A chosen work function for TaC (rock salt), reached by varying the thickness of a film with (001) faces

The target for TaC (rock salt) is a work function of 3.71 eV, within 0.02 eV. The setting to find is the thickness of a film with (001) faces, and PBEsol calculations in ABINIT 10.8.3 are used for it. The available settings are 4.4, 6.7, 8.9 and 11.1 Å, and no others.

The search begins at 6.7 Å, with a result of 3.62 eV. That is too low. One run alone does not tell which way to go, so the next is at 11.1 Å. It gives 3.72 eV. This meets the target, and we stop.